The task was to find, among 10 crystals that contain germanium, one whose band gap was 1.521 eV within 0.100 eV. Candidates were calculated one at a time with PBEsol in CP2K 2026.2. All structures had first been relaxed with r2SCAN.

For guidance, the mean atomic mass was already available for every candidate, as listed.

| candidate | structure | mean atomic mass (u) |
|---|---|---|
| NiPdGe2 | Pmc2_1 | 77.59 |
| GeSn | P-3m1 | 95.67 |
| Si2GeSnO8 | Imm2 | 31.29 |
| SiGeO4 | P-6m2 | 27.45 |
| Si2Ge3Sn | Cc | 65.46 |
| HfCo6Ge6 | P6/mmm | 74.45 |
| ZrGeO4 | P2_1/c | 37.98 |
| Hf2SiGeO8 | Cmmm | 48.81 |
| PdPtSiGe | Pmn2_1 | 100.55 |
| ZrHfGe2O6 | P4/mmm | 51.10 |

In earlier results for crystals that contain germanium, the band gap was mostly smaller when the mean atomic mass was higher. The candidates were chosen with this in mind.

1. We started with HfCo6Ge6, which gave 0.000 eV.
2. The result was below the target, so ZrHfGe2O6 came next, at a lower mean atomic mass of 51.10 u. It gave 1.360 eV.
3. From a straight line through the two latest results, the target lay near a mean atomic mass of 48.34 u. We took Hf2SiGeO8, at 48.81 u, and obtained 1.494 eV.

This was the crystal being looked for, and the search ended there.